The task is to find which of 11 crystals of 5 elements has a band gap of 2.70 eV, within 0.10 eV. The band gap is calculated for one candidate at a time with B3LYP in VASP. The structures used here are those obtained from a relaxation with r2SCAN. The mean atomic mass is already known for every candidate and is listed below.

```
candidate       structure  mean atomic mass (u)
Mg5PbTeSe4S            Cm                    67
LaTiAlSnO6          F-43m                    43
Li2ZnGeTe2Se2          P1                    71
AlGa2In2AsP4           Cm                    59
YScTaNbO8              P2                    45
BaSrTaAlO6          F-43m                    53
Al4In2SbAs3P2          Cm                    62
Y2Sc2AlInN6          P2/m                    41
LuScTaNbO8             P2                    52
K3Ta2NbB2O12         Amm2                    39
Mg3Sc2Al3InO12         Cm                    26
```

Previous results for crystals of 5 elements point to an opposing tendency, namely that a higher mean atomic mass mostly accompanies a smaller band gap. This informs the choice. For LaTiAlSnO6, the first candidate, the calculation gave 3.51 eV. Too high. Following the rule of thumb, LuScTaNbO8 was chosen next for its higher mean atomic mass of 52 u, and it gave 5.60 eV. The rule of thumb did not hold for LuScTaNbO8, whose result lies further from the target. The mean atomic mass alone is not decisive, so the search proceeds. As the value is too high, the search moved to a higher mean atomic mass, choosing Li2ZnGeTe2Se2 (71 u). The calculation gave 2.55 eV. The straight line through the two latest results met the target at a mean atomic mass of about 70 u, and Mg5PbTeSe4S, at 67 u, was the nearest candidate left. It gave 2.65 eV. This identifies the crystal in question, and no further candidates were examined.